Finding a crystal with a target Young's modulus among crystals that contain tin

The task is to find which of 13 crystals that contain tin reaches a Young's modulus of 201.69 GPa ±8.00 GPa. Candidates are run one by one with PET-OMat-S+D3(BJ) in UPET. Each candidate's mean nearest-neighbour distance, from earlier calculations:

```json
[
  {"candidate": "TiSnS4", "structure": "Imma", "mean nearest-neighbour distance (Å)": 2.46},
  {"candidate": "Hf2AgIrSn2", "structure": "R3m", "mean nearest-neighbour distance (Å)": 2.70},
  {"candidate": "K4SnI6", "structure": "Pbam", "mean nearest-neighbour distance (Å)": 3.33},
  {"candidate": "SnSeS", "structure": "P-3m1", "mean nearest-neighbour distance (Å)": 2.64},
  {"candidate": "SiSnC2", "structure": "P6_3mc", "mean nearest-neighbour distance (Å)": 1.95},
  {"candidate": "Sn3Se4S2", "structure": "C2/m", "mean nearest-neighbour distance (Å)": 2.66},
  {"candidate": "Sn3SeS5", "structure": "R3", "mean nearest-neighbour distance (Å)": 2.59},
  {"candidate": "CsRbSn2I6", "structure": "P4/mmm", "mean nearest-neighbour distance (Å)": 3.34},
  {"candidate": "ZrSn3Se5S3", "structure": "Pm", "mean nearest-neighbour distance (Å)": 2.63},
  {"candidate": "SnO2", "structure": "Pbcn", "mean nearest-neighbour distance (Å)": 2.05},
  {"candidate": "TiSn2S6", "structure": "P-3m1", "mean nearest-neighbour distance (Å)": 2.53},
  {"candidate": "SnPbI4", "structure": "P2/m", "mean nearest-neighbour distance (Å)": 3.20},
  {"candidate": "GeSn3Se4S4", "structure": "P3m1", "mean nearest-neighbour distance (Å)": 2.57}
]
```

Among crystals that contain tin, those with a larger mean nearest-neighbour distance have mostly had a lower Young's modulus in earlier results. That guides which candidate to try.

Starting with SnSeS: 41.83 GPa.

Fell short. Next, SiSnC2, whose mean nearest-neighbour distance is smaller at 1.95 Å, gives 293.48 GPa.

Linear estimate: the target sits at a mean nearest-neighbour distance near 2.20 Å. Of the remaining candidates, SnO2 (2.05 Å) is closest, giving 206.53 GPa.

So this one matches 201.69 GPa, and the search ends here.